Target: a density of states near the Fermi level of 0.263 states/eV per atom, within 0.040 states/eV per atom, among 15 crystals that contain iridium. Candidates are run one by one with LDA in Elk 10.4.9. Before these calculations, each structure was relaxed with r2SCAN.

The table gives the known mean atomic mass for every candidate.

| candidate | structure | mean atomic mass (u) |
|---|---|---|
| NiIrSi4 | P4/mmm | 61 |
| TiIr | CsCl type | 120 |
| IrPbAsP | P3m1 | 126 |
| TiAlCuIr | F-43m | 83 |
| TaCo2Ir | P4/mmm | 123 |
| IrRuO4 | Cmmm | 60 |
| Ir3Pb | Cu3Au type | 196 |
| Ir7W | Fm-3m | 191 |
| AlIr3 | Cu3Au type | 151 |
| NbCo2Ir | P4/mmm | 101 |
| GaIr3 | Cu3Au type | 162 |
| Al4CoNi2Ir | Pmmm | 60 |
| InIr3 | Cu3Au type | 173 |
| Ni2PtIrSi4 | Pm | 77 |
| InCuAgIr | Pmmm | 120 |

Earlier results show a pattern for crystals that contain iridium. Those with a higher mean atomic mass mostly also have a higher density of states near the Fermi level, which guides the next pick.

First: Ir7W, with a density of states near the Fermi level of 0.661 states/eV per atom. The result exceeds the target, so the search moves to a lower mean atomic mass: AlIr3 (151 u) yields 1.038 states/eV per atom. This runs against the rule of thumb: AlIr3 lands further from the target. Mean atomic mass is not the only factor. Since the value exceeds the target, the next candidate should have a lower mean atomic mass. This is Ni2PtIrSi4, at 77 u, which yields 0.278 states/eV per atom. The match to 0.263 states/eV per atom identifies this crystal as the one sought. Three runs were made in all.